## Finding the strain along [001] under uniaxial stress at which HfCo2 (cubic Laves) reaches a target density

At what strain along [001] under uniaxial stress does HfCo2 (cubic Laves) reach a density of 12.02 g/cm³, within 0.01 g/cm³? Calculations with PBE in VASP can answer that, as follows. Runs can be set up at 0, +1, +2 and +3 %, but not at any setting other than these.

At 0 % the result is 12.16 g/cm³. The value so far is too high. Since stretching a crystal usually lowers its density, the next setting to try is +1 %, which gives 12.12 g/cm³. From a straight line through the two most recent results, the target should be at about +3.5 %. The run at +3 %, as close as possible to that, gives 12.02 g/cm³. That falls within the tolerance around the target, which ends the search.

Here are all the runs described above, in the order they were made:

```
strain (%)	density (g/cm³)
0	12.16
1	12.12
3	12.02
```